**Finding the biaxial strain in the (0001) plane that gives Ge7Sn (R3) a chosen density**

Our task is to find the biaxial strain in the (0001) plane at which Ge7Sn (R3) has a density of 5.586 g/cm³, within 0.010 g/cm³. Calculations with PET-MAD-S 1.6, run in UPET 0.3.1, will answer it. Only the settings 0, +1.2, +2.4 and +3.6 % are open to calculation, and no values in between can be tried.

At +2.4 %, the starting point, the result is 5.674 g/cm³. So far the value is too high. Physics gives a clear hint here: stretching a crystal usually lowers its density. Following that hint, we move to +3.6 % and obtain 5.587 g/cm³. This result lies within the tolerance, which completes the search.